The question is which of 12 point defects in crystals that contain antimony reaches a change in volume per atom of 1.55 %, within 0.10 %. Each candidate is calculated in turn, with PET-MAD-S 1.6 in UPET. The distance to the site's neighbours of every candidate is known from earlier calculations:

```json
[
  {"candidate": "Ga4Sb3As", "crystal structure": "R3m", "defect": "25% Si", "mean distance to neighbours (Å)": 2.6240},
  {"candidate": "Al5GaSb2P4", "crystal structure": "Cm", "defect": "Ge-doped, cell of 24 atoms", "mean distance to neighbours (Å)": 2.4250},
  {"candidate": "AlGa2Sb2As", "crystal structure": "P2_1", "defect": "Ge-doped, cell of 24 atoms", "mean distance to neighbours (Å)": 2.6609},
  {"candidate": "GaInSbAs", "crystal structure": "R3m", "defect": "Be-doped, cell of 28 atoms", "mean distance to neighbours (Å)": 2.4209},
  {"candidate": "Ga2In2SbP3", "crystal structure": "Amm2", "defect": "16.7% Si", "mean distance to neighbours (Å)": 2.5025},
  {"candidate": "MgNi2Sb", "crystal structure": "Heusler", "defect": "Pb-doped, cell of 32 atoms", "mean distance to neighbours (Å)": 2.7189},
  {"candidate": "Ga3In3SbAs5", "crystal structure": "Pm", "defect": "Mg-doped, cell of 24 atoms", "mean distance to neighbours (Å)": 2.5791},
  {"candidate": "Al3Ga3SbAs3P2", "crystal structure": "P31m", "defect": "Zn-doped, cell of 36 atoms", "mean distance to neighbours (Å)": 2.4473},
  {"candidate": "AlGa2SbAs2", "crystal structure": "Cm", "defect": "8.33% Ge", "mean distance to neighbours (Å)": 2.4198},
  {"candidate": "Ti2AlNi2Sb", "crystal structure": "R3m", "defect": "Zr-doped, cell of 24 atoms", "mean distance to neighbours (Å)": 2.7902},
  {"candidate": "AlGa2In5Sb8", "crystal structure": "Amm2", "defect": "Mg-doped, cell of 32 atoms", "mean distance to neighbours (Å)": 2.7818},
  {"candidate": "Al3InSbP3", "crystal structure": "Pmm2", "defect": "Pb-doped, cell of 32 atoms", "mean distance to neighbours (Å)": 2.6385}
]
```

Earlier data on point defects in crystals that contain antimony: distance to the site's neighbours and change in volume per atom mostly rise together. So a larger distance to the site's neighbours points to a larger change in volume per atom. This guides the selection.

The first candidate, Be-doped GaInSbAs, gives -2.59 %. Too low. So the next candidate has a larger distance to the site's neighbours. This is Zr-doped Ti2AlNi2Sb, at 2.7902 Å. Result: 1.59 %. This is the crystal we were looking for. No further candidate is needed.